Which of 11 crystals that contain arsenic has a shear modulus of 39 GPa, within 1 GPa? We calculate the shear modulus one candidate at a time with SevenNet-0 in SevenNet.

We start from the mean nearest-neighbour distance of each candidate, which earlier calculations provide. These values appear in the table below.

```
candidate     structure  mean nearest-neighbour distance (Å)
Ag3AsO3             R3c                                 2.01
LaGdAs2O8         I-4m2                                 1.84
CeNiAs         P6_3/mmc                                 2.61
AlGaIn2As2P2         Pm                                 2.47
Ga4As3P            Amm2                                 2.43
AlGaBAs3           P3m1                                 2.29
Mg3As2            P-3m1                                 2.69
In6Sb2AsP3         P31m                                 2.64
Ga8Sb3As2P3          Pm                                 2.45
LuAsS4         I4_1/amd                                 2.30
GaIn4AsP4           R3m                                 2.53
```

We choose candidates using a trend from earlier results for crystals that contain arsenic: where the mean nearest-neighbour distance is larger, the shear modulus is mostly lower. First comes Ag3AsO3, with a result of 19 GPa. This is too low, so we move to a crystal with a smaller mean nearest-neighbour distance: LaGdAs2O8, with 1.84 Å. It gives 39 GPa. The search therefore ends with this crystal as the one we are looking for.